Among 10 crystals that contain tungsten, which one has a density of states near the Fermi level of 0.57 states/eV per atom to within 0.02 states/eV per atom? I find out by calculating candidates one by one with rev-vdW-DF2, in CP2K 2026.2. The structures used here had been relaxed beforehand with PBEsol, not with the method of the calculations themselves.

The mean atomic mass of each candidate is already known and is listed below.

| candidate | mean atomic mass (u) |
|---|---|
| Hf2W2N5 (C2/m) | 88 |
| W2MoSi4Ge2 (Cm) | 80 |
| PdPtW (Imm2) | 162 |
| TaW5Mo2 (Pm) | 162 |
| W2Mo (Fmmm) | 155 |
| WMo (Cmmm) | 140 |
| WMo3C4 (Imm2) | 65 |
| WSi2 (I4/mmm) | 80 |
| Ta3WC4 (R-3m) | 97 |
| TiWC (P3m1) | 81 |

For crystals that contain tungsten, earlier results show that a higher density of states near the Fermi level mostly comes with a higher mean atomic mass. This guides my choice among the candidates.

The first candidate is TiWC, and its density of states near the Fermi level comes out as 0.32 states/eV per atom. To bring the value up I take WMo, whose mean atomic mass of 140 u is higher. It yields 0.55 states/eV per atom. This is the crystal I was looking for.